This section looks for the share of Si replaced by C at which the lattice parameter c of SiO2 (P4_12_12) comes to 7.136 Å (to within 0.060 Å). The calculations use MACE-MPA-0 in MACE 0.3.16. Calculations can be run only at the following settings: 0, 25, 50 and 75 %.

The first run, at 75 %, gives 6.018 Å. With the first run already at an end of the range and its value too low, there was just one direction left to go. Moving that way to 25 % gave 6.649 Å. The direction was right, but the step fell short, so we continue to 0 %. The result is 7.144 Å. The result falls within the tolerance, so no further runs are needed. In all, three runs were made.